## Finding a given Debye temperature within crystals of space group Fm-3m

The aim is to find, among 11 crystals of space group Fm-3m, one with a Debye temperature of 254.68 K, within 10.00 K. Candidates are calculated one by one with PET-OMAD-S in UPET. Earlier calculations give the volume per atom of each candidate:

| candidate | volume per atom (Å³) |
|---|---|
| RbKW2O6 | 12.24 |
| TaMo3 | 15.80 |
| Rb2NaInF6 | 16.46 |
| TaNb3 | 17.58 |
| NbMo3 | 15.78 |
| CuW2O6 | 12.51 |
| Sr6TiO8 | 16.44 |
| VMo3 | 14.70 |
| Ba2NbAlO6 | 12.55 |
| K2InAgBr6 | 31.68 |
| Pd6SnPb | 16.07 |

The choice draws on earlier results for crystals of space group Fm-3m: there, a larger volume per atom usually comes with a lower Debye temperature. The first candidate is TaMo3, with a Debye temperature of 348.80 K. A larger volume per atom should lower the result, so TaNb3 (17.58 Å³) follows and gives 180.45 K. A straight line through the last two results puts the target at a volume per atom of about 16.80 Å³. Of the remaining candidates, Rb2NaInF6 comes nearest, at 16.46 Å³, and gives 295.95 K. The search closes here. From the results and the rule used to pick candidates, the wanted volume per atom lies between 16.46 Å³ and 17.58 Å³, and none of the untried crystals has a value in that range. Closest so far: Rb2NaInF6, with 295.95 K.